We are looking for a crystal among 11 crystals of space group I-4 with a band gap of 0.417 eV, give or take 0.060 eV. Each candidate is calculated in turn with TASK in VASP. All geometries were relaxed with PBEsol beforehand.

For each candidate the mean atomic mass is already available:

| candidate | mean atomic mass (u) |
|---|---|
| ZnBeGeSnP4 | 48.7 |
| GaInCdTe4 | 115.3 |
| Be2GeSnP4 | 41.7 |
| GaAuHg2Te4 | 147.3 |
| LiGaHg2Te4 | 123.5 |
| CaGaInTe4 | 105.0 |
| GaCuHg2Te4 | 130.6 |
| GaInHgTe4 | 127.9 |
| MnGaInTe4 | 107.1 |
| GaAgHg2Te4 | 136.1 |
| MgGaInTe4 | 102.7 |

The choice is guided by a trend seen in earlier results for crystals of space group I-4: the ones with a higher mean atomic mass mostly have a smaller band gap.

1. First up is MnGaInTe4, with a band gap of 1.129 eV.
2. The result is above the target, so we move to a higher mean atomic mass and try GaAuHg2Te4, at 147.3 u. It gives 0.000 eV.
3. A straight line through the last two results puts the target at a mean atomic mass of about 132.5 u. Of the candidates left, GaCuHg2Te4 comes nearest (130.6 u), and it gives 0.368 eV.

So this crystal matches within the tolerance, and the search stops here.